For 11 crystals that contain strontium, the aim is to find one with a mean nearest-neighbour distance of 2.069 Å (tolerance 0.020 Å). The mean nearest-neighbour distance was obtained one candidate at a time, using PBE+D3(BJ) in VASP. Already known for each candidate is the mean atomic mass, as listed here:

```
candidate,mean atomic mass (u)
Sr2SnPbF8 (P4mm),54
Sr2CdCu2Bi2O8 (I4/mmm),64
SrO (P4/nmm),52
Sr3Fe2Br2O5 (I4/mmm),51
SrSbSe2F (P4/nmm),77
Sr6AlGaN6 (P-6),50
SrGe2 (CdI2 type),78
Sr3Fe2I2O5 (I4/mmm),59
SrGeO3 (P6_3mc),42
SrSbSe3 (R-3),89
Sr2CoBr2O2 (I4/mmm),61
```

Earlier results for crystals that contain strontium indicate that those with a higher mean atomic mass mostly have a larger mean nearest-neighbour distance, and the choice was guided by this.

1. The first candidate is Sr2CoBr2O2, for which a mean nearest-neighbour distance of 2.446 Å is obtained.
2. To bring the result down, SrGeO3 was tried, having a lower mean atomic mass of 42 u. It gives 2.059 Å.

The search therefore stops here, since this is the crystal that was sought.